Finding the share of Ir replaced by Ni that gives Ir (fcc) a chosen density

At what share of Ir replaced by Ni does the density of Ir (fcc) reach 16.081 g/cm³, to within 0.700 g/cm³? We answer this with calculations using MACE-MPA-0 in MACE. We can carry out runs at 0, 25, 50 and 100 % and at no other settings.

At 0 %, the starting point, the result is 22.256 g/cm³. Starting at an end of the range gave a value that was too high. That leaves a single direction to search in, and the next choice is 25 %. It yields 19.116 g/cm³. A linear estimate from the last two runs puts the target near 49 %. The nearest setting we can use is 50 %, and it gives 16.230 g/cm³. The search is finished, since this value is close enough to 16.081 g/cm³. It took three runs.